At which biaxial strain in the (11-20) plane does the volume per atom of AlInO3 (R3c) reach 10.842 Å³, within 0.030 Å³? Calculations with PBEsol in GPAW answer this. Runs can only be done at 0, +1.5, +3 and +4.5 %. Nothing in between is available.

We start at 0 % and obtain 10.252 Å³. So far the result is too low. It is known that stretching a crystal usually gives it more volume. This points to +3 % as the next setting, and it gives 10.658 Å³. Joining the last two results by a straight line gives about +4.4 % for the target. At +4.5 %, the nearest setting, the result is 10.857 Å³. This meets the tolerance, which ends the search after three runs.